# Finding the share of B replaced by Al at which BN (P-6m2) reaches a target mean nearest-neighbour distance

At which share of B replaced by Al does the mean nearest-neighbour distance of BN (P-6m2) reach 1.44 Å, within 0.02 Å? I answer this with rVV10 calculations in the unnamed plane-wave code. Available settings: 0, 33.3, 50, 83.3 and 100 %. Calculations at other settings are not possible.

At 83.3 %, the result is 1.70 Å. This is too high. A single run does not tell me the direction, so I add a run at 100 % and get 1.82 Å. From a straight line through the last two points, the target lies at roughly 47 %. I use 50 % and get 1.56 Å. A straight line through the last two runs reaches the target at about 27 %. The nearest available setting is 33.3 %, which gives 1.52 Å. Right direction, but too short a step. I continue to 0 % and get 1.45 Å. This result lies within the tolerance of the target, and I stop after five runs.